A search for effective electron mass among crystals of space group C2/m that contain nitrogen

This search uses r2SCAN in VASP 6.6.1 to calculate the effective electron mass of 12 crystals of space group C2/m that contain nitrogen, one at a time, until one comes to 0.48 mₑ within 0.02 mₑ. The structures used here had been relaxed beforehand with a different method, PBEsol. The table below shows each candidate's band gap, as found in earlier calculations.

```
candidate   band gap (eV)
CaCd2C3N6             3.1
Y2ScGaN4              1.0
YGaInN3               1.1
YSc6InN8              0.8
Mg2CdC3N6             3.4
Sc3InN4               1.1
ScBiN2                0.5
YAlN2                 1.3
GaAlN2                2.5
Hf3SiGe2N8            1.6
Ca2CdC3N6             3.4
YSc2Al3N6             1.4
```

Among crystals of space group C2/m that contain nitrogen, a larger band gap has mostly gone with a larger effective electron mass in earlier results. That is used here to pick candidates.

1. The search opens with YAlN2, and the result is 0.36 mₑ.
2. Too low, so the next pick has a larger band gap. That is Hf3SiGe2N8, at 1.6 eV, and it comes out at 0.49 mₑ.

That is a match, which ends the search after two runs.